**Finding the pressure that gives TaNbW2 (F-43m) a chosen mean nearest-neighbour distance**

Which pressure gives TaNbW2 (F-43m) a mean nearest-neighbour distance of 2.736 Å, within 0.002 Å? We find out by calculation with PBEsol in GPAW 26.7.0. Runs are available only at 0, 3, 6 and 12 GPa.

At 0 GPa, the first run yields 2.775 Å.

At this point the value is too high. A known fact helps here: pressure usually brings the atoms closer together. It points the search toward 3 GPa. The value for 3 GPa is 2.765 Å.

A straight line through the last two runs reaches the target at about 11.7 GPa. The nearest available setting is 12 GPa. It gives 2.736 Å.

This meets the target within the tolerance. The search took three runs.